Question: at which strain along [010] under uniaxial stress does the minimum direct gap of NbAlO4 (C2/m) reach 3.80 eV, within 0.01 eV? Calculations with PBEsol in VASP 6.6.1 answer it. Runs are available only at -1.6, -0.8, 0, +0.8 and +1.6 %.

The first run is at 0 %. It gives 3.83 eV. The value is above the target. With one run the direction is not known, so the second run is at +0.8 %. Result: 3.80 eV. That is close enough to 3.80 eV. Search done after two runs.